For Sc5AlN6 (C2/m), the strain along [100] under uniaxial stress is varied until the uniaxial stress comes within 0.40 GPa of −3.64 GPa, with each setting calculated in MACE at the MACE-MPA-0 level. Only the settings -1, -0.5, +0.5 and +1 % are available for runs.

Starting at +1 %, the first result is 3.38 GPa. Because more stretching needs more tensile stress and the current value is too high, +0.5 % is chosen for the next run. It yields 1.73 GPa. The last two runs are joined by a straight line, which meets the target at roughly −1.13 %. A run at −1 %, the nearest available setting, yields −3.69 GPa. The target is thereby met within the tolerance, so no further runs are made.

The runs are summarized in the following table in chronological order.

| strain (%) | uniaxial stress (GPa) |
|---|---|
| 1 | 3.38 |
| 0.5 | 1.73 |
| −1 | −3.69 |